**Adjusting the strain along [0001] under uniaxial stress to reach a wanted volume per atom in InSb (wurtzite)**

Our target is a volume per atom of 34.44 Å³ for InSb (wurtzite), with a tolerance of 0.05 Å³. The quantity to vary is the strain along [0001] under uniaxial stress. Calculations are done with PBEsol in VASP. Only the settings -2.4, -1.2, 0, +1.2 and +2.4 % are available for the calculations.

The first run is at 0 %. It gives 34.67 Å³. The value so far is too high. We know that stretching a crystal usually gives it more volume. This tells us which side to search. The next setting is -1.2 %, and it gives 34.44 Å³. This is within the tolerance. The search ends here.